The exercise asked at which biaxial strain in the (110) plane the density of Na2Se (antifluorite) reached 2.720 g/cm³, within 0.007 g/cm³. Calculations with PBEsol in Quantum ESPRESSO were used to answer it. Runs could be carried out only at -2, -1, 0, +1 and +2 %, so the search was restricted to these settings.

The search started with a run at +1 %, which gave 2.627 g/cm³. The result so far was too low. Since stretching a crystal usually lowers its density, the next run used −1 %, which gave 2.698 g/cm³. Drawing a straight line through the last two results, we estimated the target at about −1.6 %. We ran at −2 %, the nearest available setting, and obtained 2.735 g/cm³. The runs for −2 % and −1 %, neighbours among the available settings, lay on either side of 2.720 g/cm³. Both were outside the tolerance, so no setting was found. The nearer result was 2.735 g/cm³ for −2 %. Along a straight line between the two results, the target would have been reached at about −1.6 %.

Each of the runs above appears in the table below, listed in the order of calculation.

```
strain (%)  density (g/cm³)
1                     2.627
−1                    2.698
−2                    2.735
```